The minimum direct gap of Zn2SeS (P-4m2) as a function of biaxial strain in the (001) plane

The aim is to find, by calculation with r2SCAN in GPAW 26.7.0, the biaxial strain in the (001) plane for which the minimum direct gap of Zn2SeS (P-4m2) equals 2.199 eV within 0.002 eV. Calculations are available at 0, +0.75, +1.5 and +2.25 % and at no other settings.

A first calculation is made at 0 % and returns 2.205 eV. Too high a value from the first run, made at the end of the available range, leaves only one direction open. The next run therefore uses +1.5 % and gives 2.141 eV. The runs at 0 % and +1.5 % fall on either side of the target. Accordingly, the next run is placed at +0.75 %, and it yields 2.200 eV. This lies within the tolerance of the target, and the search ends after three runs. An interpolation between the runs places the exact value of 2.199 eV at about +0.763 %.